For In2O3 (R-3c), the share of In replaced by Sc is to be found at which the mean nearest-neighbour distance equals 2.12 Å within 0.01 Å. To this end, a series of calculations is performed in the unnamed plane-wave code with PBE. Runs were possible at 0, 25, 50, 75 and 100 % only, and the discussion below is confined to these settings.

The first calculation, at 50 %, gives 2.09 Å.

This value is below the target, and a single run does not reveal in which direction the setting should change. A second calculation is therefore made at 25 %, giving 2.12 Å. With this result, the target of 2.12 Å is met within the tolerance, and the search concludes after two runs.